At which biaxial strain in the (0001) plane the mean nearest-neighbour distance of W2Mo2SeS7 (P3m1) comes to 2.431 Å, within 0.001 Å, is settled here by calculations with GFN1-xTB in tblite. Within this work, runs are possible at -1.5, -1, -0.5 and 0 % and at no other settings.

At 0 %, the first run yields 2.442 Å. It is known that stretching a crystal usually moves its atoms apart. With the present value too high, the next run therefore uses -1 %, which yields 2.435 Å. A straight line through the last two runs reaches the target at about -1.57 %. The nearest available setting is -1.5 %, and it gives 2.431 Å. Since this result is close enough to the target of 2.431 Å, the search ends.